Crystals of space group Cmmm screened by Debye temperature

Question: which of the 10 crystals of space group Cmmm has a Debye temperature of 447.9 K, within 20.0 K? The Debye temperature is calculated with PBEsol in the unnamed plane-wave code, one candidate at a time.

Values of volume per atom from earlier calculations are as follows.

| candidate | volume per atom (Å³) |
|---|---|
| ZrHf3N4 | 11.505 |
| InMoO4 | 11.998 |
| SnPb5Se2S4 | 26.223 |
| ThWB4 | 11.135 |
| GaMoO4 | 10.419 |
| TiTa | 17.037 |
| V4C3 | 9.677 |
| AlMoO4 | 9.836 |
| Zr3VC4 | 11.706 |
| MgZnO2 | 12.358 |

The choice is guided by earlier results for crystals of space group Cmmm, in which those with a larger volume per atom mostly have a lower Debye temperature. Starting with AlMoO4, the Debye temperature comes out as 794.4 K. Above the target, so the choice moves to a larger volume per atom. TiTa (17.037 Å³) gives 256.5 K. Too low. Next candidate, smaller in volume per atom: MgZnO2 (12.358 Å³), with 416.2 K. Estimate (straight line, last two results): volume per atom of 11.429 Å³. Remaining candidate closest to it: ZrHf3N4, 11.505 Å³. Result: 533.1 K. The result exceeds the target. Next: InMoO4, whose volume per atom is larger (11.998 Å³). Result: 517.6 K. Result: no crystal found. From the results so far and the rule that guided the search, the wanted crystal should have a volume per atom between 11.998 Å³ and 12.358 Å³. No untried candidate lies in this interval. Closest result: MgZnO2, with 416.2 K.